Which biaxial strain in the (001) plane gives MoSiGe (Pnma) a volume per atom of 14.778 Å³? A deviation of up to 0.040 Å³ is accepted. The volume per atom is calculated with PBEsol in GPAW. The available settings are -1.2, 0, +1.2 and +2.4 %. No others can be computed.

The first setting tried is +1.2 %. It yields 15.026 Å³.
The result is too high, and stretching a crystal usually gives it more volume. So -1.2 % is the next setting. It yields 14.488 Å³.
A linear estimate from the last two points gives about +0.1 %. We run the closest available setting, 0 %, and get 14.754 Å³.
The target is 14.778 Å³, and this result lies within the tolerance. We stop here.